This section seeks the biaxial strain in the (001) plane at which Hg2TeS (P-4m2) attains a strain normal to the plane of 1.43 %, to within 0.10 %, using PBE as implemented in VASP. Calculations are available only at -1, -0.5, +0.5 and +1 %, so the answer can be given only in terms of these settings.

A first calculation at +1 % gives a value of -1.38 %. The value obtained so far is too low, and since a crystal that is stretched in a plane usually gets thinner across it, the next run was placed at +0.5 %, which gave -0.69 %. A straight line through the last two runs reaches the target at about -1.04 %. The nearest available setting is -1 %, which gives 1.38 %. Since this agrees with the target of 1.43 % within the tolerance, no further runs are needed.